**Selection by density from crystals of space group F-43m that contain gold**

The search covers 12 crystals of space group F-43m that contain gold. Density is calculated successively with PBEsol in VASP 6.6.1 until a value within 0.2 g/cm³ of 12.1 g/cm³ is found. Mean atomic mass of the candidates, known in advance:

```
candidate  mean atomic mass (u)
MnNiAuGe                     96
In2AuSb                     137
AgAu2Pt                     174
Ag2AuSn                     133
ZnNiCuAu                     96
InAgAu2                     154
AlCu2Au                      88
InCu4Au                      94
Zn2AuGe                     100
Au4PbBi                     201
ErNi4Au                     100
LuInCuAu                    138
```

The choice of the next candidate follows a trend seen in earlier results for crystals of space group F-43m that contain gold: a higher mean atomic mass mostly comes with a higher density.

Candidate 1: AlCu2Au, result 10.7 g/cm³. The result falls short of the target. The next choice, Zn2AuGe, has a higher mean atomic mass of 100 u and gives 10.1 g/cm³. Zn2AuGe does not follow the rule of thumb: its result lies further from the target. Mean atomic mass alone does not determine the outcome. Since the value is below the target, Ag2AuSn is chosen for its higher mean atomic mass (133 u). Result: 12.0 g/cm³. The crystal sought has been found, after three runs.